**Tuning the pressure of Al (fcc) by isotropic strain**

Runs with r2SCAN in the unnamed code determine at which isotropic strain the pressure of Al (fcc) comes to -10.1 GPa, within 1.0 GPa. Runs are possible only at the following settings: -3.26, -1.57, -1.09, -0.62, +2.13 and +5.94 %.

First run at -0.62 %: 1.8 GPa.

So far the result is too high, and because compressing the lattice raises the pressure, the search moves to +5.94 %: -10.6 GPa.

That meets the target: +5.94 %, with -10.6 GPa.